We seek the share of V replaced by Nb for which the density of V3Ga (Pm-3n) equals 7.6 g/cm³ within 0.1 g/cm³. The calculations are done with SevenNet-0 using SevenNet 0.13.0. Only the settings 0, 16.7, 50 and 100 % were available for the runs.

At 100 %, the calculation yields 8.2 g/cm³.

Since the first setting lies at one end of the range, a result that is too high leaves only one side open. The search moves to 50 %. This run gives 7.6 g/cm³. The tolerance is met, and the search stops after two runs.